This search targets an ionisation energy of 5.474 eV (within 0.040 eV) for HfSe2 (single layer), varying the share of Se replaced by S. All runs use PBEsol in GPAW. Runs can be performed at 0, 16.7, 66.7, 83.3 and 100 %, but not at any intermediate setting.

At 16.7 %, the first result is 5.575 eV.

That is above the target. A second run, at 83.3 %, gives 6.132 eV and shows the direction.

A straight line through the last two runs reaches the target at about 5 %. The nearest available setting, 0 %, gives 5.456 eV.

The result falls within the tolerance, and no further runs are needed.

Here is the full list of runs, in the same order as they were made.

```json
[
  {"share replaced (%)": 16.7, "ionisation energy (eV)": 5.575},
  {"share replaced (%)": 83.3, "ionisation energy (eV)": 6.132},
  {"share replaced (%)": 0, "ionisation energy (eV)": 5.456}
]
```